**Tuning the longitudinal speed of sound of CaSe (rock salt) by share of Se replaced by Te**

We seek the share of Se replaced by Te for which the longitudinal speed of sound of CaSe (rock salt) equals 4.46 km/s within 0.05 km/s. The calculations are done with PBEsol using VASP 6.6.1. Runs were possible only at the settings 0, 25, 50, 75 and 100 %.

Run one is at 25 %, with a result of 4.72 km/s. This is too high. One run does not show which direction to go, so a second run is made at 75 %. It gives 4.27 km/s.

A linear estimate from the last two points puts the target near 54 %. We run at 50 %, the closest setting available. The result is 4.47 km/s. This is close enough to the target value of 4.46 km/s. The search therefore ends.